We search 10 crystals that contain manganese for a band gap of 2.3 eV, within 0.1 eV, calculating one candidate after another with PBEsol+U as implemented in SIESTA 5.4.2. The structures used here come from a prior relaxation with PBEsol.

We already know the mean atomic mass of each candidate, collected in the table below.

| candidate | structure | mean atomic mass (u) |
|---|---|---|
| BaSrMnWO6 | F-43m | 55.97 |
| MnGa2O4 | spinel | 36.91 |
| BaMnO3 | P6_3/mmc | 48.05 |
| MnSnO3 | R-3 | 44.33 |
| MnZnO3 | R-3 | 33.66 |
| NaMnO2 | P-1 | 27.48 |
| MgMnO3 | R-3 | 25.45 |
| Li2MnF5 | C2/c | 20.48 |
| K2MnF4 | I4/mmm | 29.88 |
| MnAl2O4 | spinel | 24.70 |

For crystals that contain manganese, a higher mean atomic mass has mostly gone along with a smaller band gap in earlier results. That trend guides which candidate to try.

We begin with BaMnO3, whose band gap comes out as 1.5 eV.

The value falls short, so we move to MnGa2O4, with a lower mean atomic mass of 36.91 u, and obtain 1.9 eV.

The last two results, joined by a straight line, suggest a mean atomic mass of about 25.77 u. The closest remaining match is MgMnO3, with 25.45 u, giving 2.6 eV.

A linear estimate from the last two results points to a mean atomic mass near 30.36 u. The nearest remaining candidate is K2MnF4, at 29.88 u, which yields 3.6 eV.

The outcome for K2MnF4 runs against the rule of thumb, so the mean atomic mass cannot be all that matters. We proceed with the remaining candidates. With the result above the target, we try MnZnO3, whose mean atomic mass of 33.66 u is higher. Its result is 2.3 eV.

That makes it the crystal the search was after, and it ends after five runs.